For AlGa3In4As2P6 (Pm), we search for the biaxial strain in the (001) plane that yields a mean nearest-neighbour distance of 2.471 Å within 0.001 Å, running GFN1-xTB calculations in tblite. Only the settings -2.4, -1.6, -0.8 and 0 % enter the calculations, so the answer must come from among them.

The first run, at 0 %, gives 2.477 Å. The value so far is too high. Since stretching a crystal usually moves its atoms apart, the search moves to -0.8 %, which gives 2.472 Å. With this result inside the tolerance, the search concludes.